### Finding the pressure that gives NaN3 (C2/m) a chosen electronic permittivity

This section describes how I searched for the pressure at which the electronic permittivity of NaN3 (C2/m) equals 2.57 within 0.02, with calculations at the PBEsol level in Quantum ESPRESSO. Only 0, 1.5, 3, 4.5 and 6 GPa can be used as settings.

The first run, at 0 GPa, gives 2.37. The value from the first run, taken at an end of the range, was too low. The settings left to try all lie on the same side of it. Of these, 1.5 GPa is next, with a result of 2.50. A linear estimate from the last two points gives about 2.3 GPa, so I chose the nearest available setting, 3 GPa. This yields 2.58. This falls within the tolerance, which ends the search after three runs.